The aim here is to find the pressure at which AlH3 (R-3c) has a lattice parameter c of 11.46 Å, to within 0.04 Å, using vdW-DF-C09 in SIESTA 5.4.2. Runs are only possible at the following settings: 0, 5, 10, 15 and 20 GPa.

At 20 GPa, the starting point, the result is 11.13 Å. It is well established that pressure usually shortens the lattice parameters. With the current value too low, the sensible next choice is 10 GPa, and it yields 11.46 Å. Since this lies within the tolerance, no further runs are needed.